Using PBEsol in the unnamed code, I looked for the strain along [11-20] under uniaxial stress at which the density of Sn2TeS3 (R-3m) equals 5.003 g/cm³ to within 0.004 g/cm³. Only the following settings could be computed: -2, -1, 0, +1 and +2 %.

The first calculation, at +1 %, comes out at 4.984 g/cm³.

So far the value was too low. It is well established that stretching a crystal usually lowers its density, so the next setting to try was -1 %, and it gave 5.024 g/cm³.

The linear estimate from the last two runs is about 0.0 %. The nearest setting I can use is 0 %, which gives 5.005 g/cm³.

This is within the tolerance, so the search is over.